**Finding the biaxial strain in the (010) plane that gives AlInSbP (Pmm2) its target strain normal to the plane**

We want the biaxial strain in the (010) plane at which the strain normal to the plane of AlInSbP (Pmm2) comes to -0.72 %, give or take 0.08 %. Calculations with PBE in GPAW 26.7.0 should tell us. We can run the calculations at -1.5, -0.75, +0.75 and +1.5 % and at no other settings.

The first run, at -1.5 %, gives 1.01 %.

So far the result is too high. We know that a crystal that is stretched in a plane usually gets thinner across it, so that points to -0.75 % as the next setting. It gives 0.49 %.

From the last two runs, a linear estimate lands at about +1.00 %. The closest setting we can use is +0.75 %. Result: -0.46 %.

The straight line through the two most recent runs hits the target around +1.16 %. At +1.5 %, the nearest available setting, we get -0.88 %.

No setting hits the target. The target of -0.72 % falls between the results for +0.75 % and +1.5 %, but neither lands within the tolerance. The closest is +1.5 %, at -0.88 %. A straight line between the two puts the target at roughly +1.21 %.